**Finding the biaxial strain in the (010) plane that gives ZrTiNi2Si4 (Pm) a chosen volume per atom**

At which biaxial strain in the (010) plane does the volume per atom of ZrTiNi2Si4 (Pm) reach 13.39 Å³, within 0.03 Å³? We answer this with calculations using LDA in SIESTA. The runs are limited to 0, +1.5, +3 and +4.5 %.

The first setting tried is 0 %. It yields 13.17 Å³.

Our value is too low. It is known that stretching a crystal usually gives it more volume. This points to +3 % as the next setting. With +3 %, the value is 13.63 Å³.

A straight line through the last two runs reaches the target at about +1.4 %. The nearest available setting is +1.5 %. It gives 13.40 Å³.

The result agrees with 13.39 Å³ within the tolerance. The search ends after three runs.